Using AM05 in VASP, runs at several settings of biaxial strain in the (001) plane are made until the density of KNi2Se2 (I4/mmm) lies within 0.006 g/cm³ of 5.276 g/cm³. The setting must be one of -2, -1, 0, +1 and +2 %, as no other runs are possible.

Run one is made at +1 % and gives 5.309 g/cm³. Next step: +2 %, chosen because the value is too high and stretching a crystal usually lowers its density. This run gives 5.275 g/cm³. That result is close enough to the target of 5.276 g/cm³, and the search stops after two runs.